This section searches 8 crystals that contain magnesium for a volume per atom of 9.386 Å³ ± 0.900 Å³. Calculations use PBEsol in VASP 6.6.1, one candidate at a time.

Mean atomic mass of the candidates, known in advance:

| candidate | structure | mean atomic mass (u) |
|---|---|---|
| MgCd2HgSe2S2 | Pm | 83.97 |
| Mg3Ni3As4 | P-43m | 54.87 |
| MgAl4CoO8 | F-43m | 22.80 |
| MgCdSe2 | P-4m2 | 73.66 |
| MgSc2ZnAl2O8 | Imm2 | 25.83 |
| Mg4PbTe4Se | R3m | 89.38 |
| Mg6Sb3As | R-3m | 58.60 |
| Mg5Cd3Te8 | P222 | 92.47 |

Among crystals that contain magnesium, a higher mean atomic mass has mostly gone with a larger volume per atom in earlier results, and the search uses this.

MgCdSe2 is calculated first. Result: 27.153 Å³. Above target. A candidate with a lower mean atomic mass is taken: MgAl4CoO8, mean atomic mass = 22.80 u, giving 9.477 Å³. This crystal fits the search, which ends after two runs.